We sought the strain along [0001] under uniaxial stress at which the volume per atom of Ge3N4 (P31c) reaches 12.71 Å³, within 0.01 Å³, using PBE calculations in VASP 6.6.1. Only the settings -1, 0, +1 and +2 % are accessible in the present set of runs.

We started at 0 %, which gives 12.77 Å³.

At this stage the result was too high. It is known that stretching a crystal usually gives it more volume, so -1 % was chosen next, giving 12.71 Å³. The result agrees with the target of 12.71 Å³ within the tolerance, so the search stopped here.